For Na2MgSn (P6_3/mmc), we search for the biaxial strain in the (0001) plane that brings the strain normal to the plane to 0.40 %, within 0.08 %. Each run uses PBEsol in SIESTA. The available runs use -3, -1.5, +1.5 and +3 %, and nothing lies in between.

A first run at +3 % returns −0.71 %. At this point the value is too low. The next run uses −1.5 %, because a crystal that is stretched in a plane usually gets thinner across it, and it gives 0.44 %.

That is close enough to the target of 0.40 %, and the search ends here. An interpolation between the runs places exactly 0.40 % at about −1.34 %.